Which of 11 sheets that contain germanium has an electron affinity of 4.21 eV within 0.07 eV? Candidates are calculated one at a time with r2SCAN+rVV10 in VASP 6.6.1. The crystal structures were relaxed beforehand with a different method, PBE+D3(BJ).

For each candidate, band gap is already available from earlier calculations:

```
candidate          form  band gap (eV)
GeSnSe4    single layer           0.44
GeSn2Se6       2 layers           0.49
CrGeTe3    single layer           0.50
SiGe2P3    single layer           2.02
GeSn3Se8   single layer           0.63
GeAsSe         2 layers           1.96
GeS2       single layer           1.83
NaGeI3         2 layers           2.86
CdGeI4         3 layers           2.18
GeP            2 layers           0.89
GeSnS4         2 layers           1.11
```

Among sheets that contain germanium, band gap and electron affinity mostly move in opposite directions in earlier results: a larger band gap goes with a smaller electron affinity. The search uses this.

Candidate 1: CrGeTe3. Result: 4.54 eV.

The result is above the target, so the next candidate has a larger band gap: GeP, at 0.89 eV. It gives 4.20 eV.

This is the crystal sought, and the search ends.